## A target lattice parameter a among crystals with the rock-salt structure

One candidate at a time, the lattice parameter a of 10 crystals with the rock-salt structure is calculated with PET-OMat-S in UPET until one comes to 4.844 Å within 0.050 Å.

Known values of mean atomic mass for all candidates are as follows.

| candidate | mean atomic mass (u) |
|---|---|
| NaCl | 29.2 |
| TbO | 87.5 |
| HfAs | 126.7 |
| VH | 26.0 |
| LaP | 84.9 |
| ScP | 38.0 |
| VCl | 43.2 |
| HoAs | 119.9 |
| CsI | 129.9 |
| TbTe | 143.3 |

Earlier results suggest that, within crystals with the rock-salt structure, the lattice parameter a is mostly larger where the mean atomic mass is higher. This informs the next choice.

The first candidate is HoAs, with a lattice parameter a of 5.796 Å.

Too high, so the search moves to a lower mean atomic mass and takes TbO, with 87.5 u. The result is 4.848 Å.

This crystal is the one sought, and the search ends.